Which of the crystals that contain aluminium has the wanted minimum direct gap

Which of 10 crystals that contain aluminium has a minimum direct gap of 2.466 eV, within 0.100 eV? The minimum direct gap is calculated for one candidate at a time with HSE06@PBE in GPAW. All structures had first been relaxed with PBEsol. The properties were then calculated with another method.

Below, the candidates are listed together with their mean atomic mass, which is known beforehand.

| candidate | structure | mean atomic mass (u) |
|---|---|---|
| AlIn2SbP2 | I-4m2 | 73.39 |
| Al2GaInN4 | P-42m | 36.82 |
| GaAl3N4 | P-4m2 | 25.84 |
| LuAl2BiO6 | Fm-3m | 53.39 |
| LiAlO2 | P4_12_12 | 16.48 |
| Al4As3P | Amm2 | 45.46 |
| Al3InSb4 | P-43m | 85.35 |
| Al2GaIn2As5 | Imm2 | 72.79 |
| AlGa3Sb2As2 | Pmm2 | 78.69 |
| Al2GaP2N | Cm | 33.27 |

For crystals that contain aluminium, earlier results give a useful rule: when the mean atomic mass is higher, the minimum direct gap is mostly smaller. The choice below follows this rule. Candidate 1 is LiAlO2, with a calculated minimum direct gap of 6.441 eV. This is too high, so the next candidate should have a higher mean atomic mass. We take AlIn2SbP2, whose mean atomic mass is 73.39 u. It gives 1.076 eV. Linear estimate from the last two results: mean atomic mass about 58.65 u. The nearest remaining candidate, LuAl2BiO6 at 53.39 u, gives 4.077 eV. The value exceeds the target, so a crystal with a higher mean atomic mass comes next. For Al2GaIn2As5, with 72.79 u, the result is 1.293 eV. The search ends here without a match. From the results so far and the rule that guided the search, the wanted crystal should have a mean atomic mass between 53.39 u and 72.79 u. None of the untried candidates falls in that range. The closest result was that of Al2GaIn2As5, at 1.293 eV.